The question addressed here is which biaxial strain in the (0001) plane gives Ca2N (R-3m) a mean nearest-neighbour distance of 2.421 Å, to within 0.002 Å. Runs are carried out with PBEsol in the unnamed plane-wave code. Runs may be carried out at -1.5, -0.75, 0, +0.75 and +1.5 %, and at no other settings.

A first calculation at 0 % returns 2.401 Å. The value so far is too low. Since stretching a crystal usually moves its atoms apart, the next setting lies on the side this indicates, and +0.75 % gives 2.411 Å.

The last two points, joined by a straight line, meet the target at around +1.50 %. Taking the nearest available setting, +1.5 %, the result is 2.422 Å. This falls within tolerance, so the search is complete after three runs.

For reference, the runs are summarised below in the sequence in which they were made.

<table>
<tr><th>strain (%)</th><th>mean nearest-neighbour distance (Å)</th></tr>
<tr><td>0</td><td>2.401</td></tr>
<tr><td>0.75</td><td>2.411</td></tr>
<tr><td>1.5</td><td>2.422</td></tr>
</table>